## The work function of Hf5CN4 (I4/m) as a function of thickness of a film with (110) faces

This search seeks the thickness of a film with (110) faces for which Hf5CN4 (I4/m) has a work function of 2.31 eV, with a tolerance of 0.01 eV. Each run is a vdW-DF-cx calculation performed in SIESTA. The crystal structures used in these calculations had previously been relaxed with PBE. Calculations are available only at the following settings: 5.1, 10.2, 15.3 and 20.4 Å.

Starting at 20.4 Å, one obtains 2.29 eV. The first run lay at the limit of the available settings, and its value is too low. Of the settings left, 10.2 Å is taken next. The result is 2.36 eV. The target is bracketed by the runs at 10.2 Å and 20.4 Å. A run at 15.3 Å, between these settings, returns 2.31 eV. This is within the tolerance around the target, and no further runs are needed. The search required three runs in total.